**Selecting one of the crystals that contain lithium by its formation energy**

Out of 11 crystals that contain lithium, I want one whose formation energy comes to -1.5805 eV/atom within 0.1000 eV/atom. The calculations use SevenNet-l3i5 in SevenNet, and I do them for one candidate at a time.

Earlier calculations give the volume per atom for each candidate, as follows.

```
candidate,structure,volume per atom (Å³)
LiNbGeO5,Pnma,12.8
LiGa2CuSe4,I-4,23.2
NaLi2F3,I4/mmm,10.3
LiScRu2O6,I-42m,11.1
Li2BiSbO4,Pmma,13.8
BaLiBiTeO6,F-43m,13.1
CaLiAlCu,F-43m,18.1
Li4IrRuO6,C2,9.3
NaLi2F3,P2/m,10.1
LiAl2Hg2,P4/nmm,21.7
Li2La,cubic Laves,26.2
```

I picked the candidate using earlier results for crystals that contain lithium, where the formation energy is mostly higher when the volume per atom is larger.

The first calculation, for LiAl2Hg2, gives a formation energy of -0.0302 eV/atom. That is too high, so the next candidate should have a smaller volume per atom. I chose BaLiBiTeO6, whose volume per atom is 13.1 Å³. It gives -1.5895 eV/atom. That is within tolerance of the target, so this is the crystal the search was for.